**Selecting among crystals that contain scandium by effective electron mass**

Which of 13 crystals that contain scandium has an effective electron mass of 0.797 mₑ, within 0.080 mₑ? The candidates were calculated one at a time with r2SCAN in the unnamed code to answer this. Each structure entered these calculations after a prior relaxation with PBE.

For each candidate, the minimum direct gap is already known from previous calculations and is shown below.

```
candidate,structure,minimum direct gap (eV)
La2ScAlO6,P4/mmm,3.420
Sc2Al3CuO8,P1,2.477
Sc2Ge3Te3Se3,C2/m,0.661
KScF4,I-4m2,6.768
Sc3In2N5,C2/m,2.066
ScInCdO4,R3m,1.642
ScAuO2,R-3m,2.354
ScAgSO,I-4m2,1.312
ScGa2N3,P6_3mc,2.473
Sc7AlN8,C2/m,1.522
Sc3AlGa2N6,Cm,2.857
YScAl2O6,P4/mmm,2.888
Sc2SiGeO7,Cm,5.070
```

For crystals that contain scandium, previous results indicate that the effective electron mass is mostly larger when the minimum direct gap is larger, and the search made use of this. The search begins with ScAgSO, which gives an effective electron mass of 0.355 mₑ. The value is too low, which points to a crystal with a larger minimum direct gap, and ScAuO2, whose minimum direct gap is 2.354 eV, yields 0.628 mₑ. A straight line through the last two results puts the target at a minimum direct gap of about 2.999 eV. Of the candidates left, YScAl2O6 comes nearest, at 2.888 eV, and it gives 0.775 mₑ. This is the crystal that was sought, and the search ends here.